Screening films that contain iron for a prescribed net spin moment per atom

Among 13 films that contain iron, one is to be found whose net spin moment per atom equals 0.99 μB within a tolerance of 0.06 μB. The candidates are calculated one after another, with LDA in SIESTA. The crystal structures had been relaxed with PBEsol before these calculations were made.

The density of states near the Fermi level of each candidate is known from earlier calculations and is listed in the table below.

```
candidate        crystal structure                     film  DOS within 0.2 eV of the Fermi level (states/eV per atom)
FeB4(010)                     Pnnm                    7.9 Å                                                       0.35
AlFe(110)                CsCl type                   10.3 Å                                                       1.00
FeCo2Ni(110)                P4/mmm                    5.2 Å                                                       1.44
Fe3Sn(110)                   Fm-3m                    4.2 Å                                                       0.93
Fe2Si(001)                  I4/mmm                   17.6 Å                                                       0.94
Fe2SnSb3(010)                    –  13 Å, Sn at the surface                                                       0.68
MnFeNi2(110)                  Pmmm                    6.0 Å                                                       1.32
FeCo2Ge(110)               Heusler                    8.0 Å                                                       0.68
CaMnFeAs2(100)               I-4m2                    3.8 Å                                                       0.74
MnFe2Ni3B6(010)                  –   9 Å, Mn at the surface                                                       0.45
FeTe2(010)                       –   9 Å, Te at the surface                                                       1.03
FeCoNi(100)                   I4mm                    3.7 Å                                                       1.32
FeSe(10-10)                      –  10 Å, Se at the surface                                                       1.21
```

Earlier results for films that contain iron show a tendency for a higher density of states near the Fermi level to go with a larger net spin moment per atom, and this tendency guides the search. The search is begun with FeTe2(010), for which 0.31 μB is obtained. A value below the target calls for a crystal with a higher density of states near the Fermi level. The choice falls on MnFeNi2(110) (1.32 states/eV per atom), which yields 1.72 μB. From a linear estimate based on the last two results, the target should be met at a density of states near the Fermi level near 1.17 states/eV per atom. The closest candidate left is FeSe(10-10), with 1.21 states/eV per atom, for which 1.02 μB is obtained. This crystal is therefore the one sought, and the search is ended.